Here we ask which of 13 films that contain arsenic comes within 0.1 eV of an electron affinity of 4.1 eV. Calculations with PBEsol in Quantum ESPRESSO are run for one candidate after another. Earlier calculations provide the band gap of every candidate, as listed here.

```
candidate,crystal structure,film,band gap (eV)
KSn2AsBr2(11-20),P-6m2,6.3 Å,0.220
Al2AsP(110),–,"8 Å, P at the surface",1.126
Al3Ga2Sb4As(11-20),R3m,4.3 Å,1.305
Al3Ga2As2P3(010),Cm,3.9 Å,1.887
AlGa4As4P(100),I-4m2,6.0 Å,0.154
Ga3InAs2P2(010),Cm,6.0 Å,0.304
In2AsN(11-20),P3m1,3.9 Å,1.372
AlGa4AsP4(100),Imm2,5.8 Å,0.246
Ga3SbAsP(11-20),P3m1,8.1 Å,0.811
Cd2As2O7(110),C2/m,16.4 Å,1.801
AlIn2As3(11-20),P3m1,4.2 Å,1.623
GaIn2As2P(010),Cm,8.3 Å,1.115
Ga2AsN(100),Pmn2_1,3.6 Å,1.982
```

For films that contain arsenic, earlier results point to an opposite trend: a larger band gap mostly means a smaller electron affinity. That trend guides our choice.

Our first calculation is for GaIn2As2P(010), with a result of 3.9 eV.

The value lies below the target, so we turn to Ga3InAs2P2(010), whose band gap of 0.304 eV is smaller. It comes out at 4.9 eV.

A straight line through the last two results puts the target at a band gap of about 0.953 eV. Of the candidates left, Ga3SbAsP(11-20) comes nearest (0.811 eV), and it gives 4.1 eV.

This is the crystal we were looking for.